### Screening crystals of three elements for a specified elastic constant C33

Which of 12 crystals of three elements has an elastic constant C33 of 230.78 GPa, within 9.00 GPa? To find out, the elastic constant C33 was calculated for one candidate after another with MACE-MPA-0 in MACE.

Earlier calculations give the mean nearest-neighbour distance for every candidate, as shown in the following table.

```
candidate          mean nearest-neighbour distance (Å)
La2PO2 (I4/mmm)                                 2.5574
LiGaSe2 (I-42d)                                 2.4807
Mg3Cu2O5 (R-3m)                                 2.1222
VMoAs2 (P-6m2)                                  2.5207
Al2Co6C (P4/mmm)                                2.1402
LaYTe3 (P3m1)                                   3.1553
AlCu9Pt2 (P4/mmm)                               2.6074
CaSnO3 (R-3)                                    2.1282
CuSnO3 (R32)                                    2.0502
Zr3RuN4 (I4/mmm)                                2.2332
TiNbS4 (P-4m2)                                  2.5305
BaMg2As2 (P-3m1)                                2.8458
```

Previous results indicate that, for crystals of three elements, those with a larger mean nearest-neighbour distance tend to have a lower elastic constant C33. I used this to select the candidates.

1. First, LaYTe3 was calculated, and the result is 45.50 GPa.
2. As this is too low, a crystal with a smaller mean nearest-neighbour distance was needed, and La2PO2, at 2.5574 Å, gives 109.88 GPa.
3. Since the result is too low, I moved to CaSnO3, whose mean nearest-neighbour distance is smaller at 2.1282 Å, and this gives 168.47 GPa.
4. The result falls short of the target, so CuSnO3 was chosen for its smaller mean nearest-neighbour distance (2.0502 Å). It gives 232.95 GPa.

Since this is within the tolerance, the search ended here with the crystal that was being looked for, having needed four runs.